Which biaxial strain in the (001) plane brings Be3CdO4 (Pm) to the target mean nearest-neighbour distance?

We want the biaxial strain in the (001) plane that brings the mean nearest-neighbour distance of Be3CdO4 (Pm) to 1.668 Å, allowing 0.001 Å either way. Calculations with PBEsol in VASP 6.6.1 settle this. We can only run the calculation at -1.5, 0, +1.5 and +3 %.

Our first run is at +3 % and gives 1.675 Å. With the value too high at this point, the physics helps: stretching a crystal usually moves its atoms apart. Following that, the next setting is 0 %, which gave 1.660 Å. A linear estimate based on the last two runs gives about +1.6 %. The closest available choice is +1.5 %, which yields 1.668 Å. That is inside the tolerance for a target of 1.668 Å, so we stop after three runs.

Here is a summary of all the runs above, listed in the order we ran them.

```
strain (%),mean nearest-neighbour distance (Å)
3,1.675
0,1.660
1.5,1.668
```